### Which of the crystals that contain zirconium has the wanted density

This search goes through 8 crystals that contain zirconium for a density of 6.5 g/cm³, within 0.1 g/cm³. SevenNet-0 calculations in SevenNet 0.13.0 treat one candidate at a time.

The mean atomic mass of each candidate is already known:

```
candidate            mean atomic mass (u)
KScZr2O6 (Amm2)                        36
Zr2CuSbO6 (P4/mmm)                     46
ZrSi2C3 (P6_3mc)                       31
Ba2Zr3PbO9 (P4/mmm)                    60
ZrHfCN (R3m)                           74
Zr2HfNbO8 (Amm2)                       48
ZrHf3Se8 (P-4m2)                      105
ZrNiRuSi2 (I-4m2)                      61
```

Earlier results for crystals that contain zirconium suggest that a higher mean atomic mass usually comes with a higher density. The search uses this. Starting with Zr2CuSbO6 gives 5.5 g/cm³. That is too low, so the next candidate has a higher mean atomic mass: Ba2Zr3PbO9, at 60 u. It gives 6.5 g/cm³. The result lies within the tolerance, so this is the crystal being sought.